In this section I try to find which of 11 crystals of four elements has a volume per atom of 12.83 Å³ to within 0.70 Å³, calculating the volume per atom of one candidate after another with SevenNet-l3i5 in SevenNet.

Since the mean atomic mass is already available for every candidate, it is given in the following table.

```
candidate	structure	mean atomic mass (u)
Li2VCoP2	P-4m2	31
Ba2ScSbO6	P4/mmm	54
BaSrTi2O6	Fm-3m	42
RuMo3CN3	P3m1	55
Mg4TeSeS2	Cm	46
CsPbIBr2	P4/mmm	125
ZrVW2Si4	Pm	78
Ca2SnPBr3	P4/mmm	67
AlGa3AsP3	R3m	50
Zn2GaAgS4	Pmn2_1	55
GaInSbP	Cm	84
```

Earlier results for crystals of four elements show that those with a higher mean atomic mass mostly also have a larger volume per atom, and this trend was used to guide the choice of candidates. The first candidate is CsPbIBr2, whose volume per atom comes out as 46.10 Å³. As this is too high, a crystal with a lower mean atomic mass was needed, so BaSrTi2O6 (mean atomic mass of 42 u) came next and gave 12.71 Å³. This value is sufficiently close to the target, so this crystal is the one the search was aiming for.